In2SeS (single layer): the biaxial strain in its plane needed for a target band gap

At which biaxial strain in its plane does the band gap of In2SeS (single layer) reach 1.93 eV, within 0.03 eV? MS2 calculations in GPAW 26.7.0 answer this. The accessible settings are limited to -1.2, 0, +1.2 and +2.4 %.

A first calculation at 0 % returns 2.15 eV. Above the target, and with one run the way to go is unclear. The run at +2.4 % gives 1.72 eV. A straight line through the two latest results meets the target near +1.2 %, so the next run uses +1.2 % and gives 1.94 eV. This matches the target within the tolerance. The search ends here, after three runs.